**Control of lattice parameter a in LaIn2SbO6 (P-3m1) by pressure**

The aim is to find the pressure at which LaIn2SbO6 (P-3m1) has a lattice parameter a of 3.699 Å, within 0.002 Å. The lattice parameter a is calculated with PBEsol in GPAW. Calculations are available only at 0, 1.5, 3 and 6 GPa.

The search begins at 0 GPa, with a result of 3.740 Å. So far the value is too high. The next setting, 3 GPa, is chosen on the side indicated by the fact that pressure usually shortens the lattice parameters, and it gives 3.719 Å.

A straight line through the last two runs reaches the target at about 5.9 GPa. The nearest available setting is 6 GPa, which gives 3.700 Å. The target value 3.699 Å is reached within the tolerance, which ends the search.